The question is at what pressure the volume per atom of NiPt (P4/mmm) equals 12.559 Å³, give or take 0.030 Å³. Each run is a PBEsol calculation in VASP. Calculations can be done at 0, 4, 8 and 16 GPa and at no other setting.

At 0 GPa, the result is 12.736 Å³. So far the result is too high. We know that pressure lowers the volume per atom. That points to 8 GPa, which gives 12.377 Å³. A straight line through the last two runs reaches the target at about 3.9 GPa. The nearest available setting is 4 GPa, which gives 12.549 Å³. That is within the tolerance, so the search stops here.